Among 16 crystals that contain copper, we want one whose mean nearest-neighbour distance comes to 2.4458 Å, within 0.0400 Å. The calculations use PBEsol in Quantum ESPRESSO, one candidate at a time. The mean atomic mass is already known for every candidate. Here it is:

| candidate | mean atomic mass (u) |
|---|---|
| CuS2 (Pa-3) | 42.56 |
| Cu2As2O7 (C2/m) | 35.36 |
| CuPtTe2 (P4/mmm) | 128.46 |
| Mn2NiCu (R3m) | 58.03 |
| CuMo (P4/mmm) | 79.75 |
| Al10Co2Cu2Ir (P4mm) | 47.13 |
| Cu4I3Br (P-43m) | 89.35 |
| Al3Cu2Ag (P2/m) | 52.65 |
| BaSrLa2Cu2B2O10 (P4) | 45.08 |
| LaCuO3 (R-3c) | 50.09 |
| CuTeCN (R3m) | 54.29 |
| Hf2NiCu (Amm2) | 119.80 |
| Ga2InCu3O6 (C2/m) | 45.07 |
| TiCu (P3m1) | 55.71 |
| Li2CuBr3 (P-3m1) | 52.86 |
| MnCuAs (P4/nmm) | 64.47 |

Earlier results for crystals that contain copper show that those with a higher mean atomic mass mostly have a larger mean nearest-neighbour distance. We use this to guide our choice.

Our first candidate, BaSrLa2Cu2B2O10, gives 1.8392 Å.

The value is below the target. We move to a higher mean atomic mass and pick Cu4I3Br, with 89.35 u, which gives 2.4992 Å.

Following a straight line through the two latest results, we want a mean atomic mass near 85.77 u. CuMo, with 79.75 u, is the closest one left. It gives 2.5600 Å.

The value for CuMo went the wrong way, even though its mean atomic mass suggested otherwise. So the mean atomic mass is not all that counts, and we continue. We are above the target, which points to a lower mean atomic mass. The next candidate is MnCuAs, with a mean atomic mass of 64.47 u, and it gives 2.4352 Å.

This is the one we were after, with the target of 2.4458 Å met, and the search ends after four runs.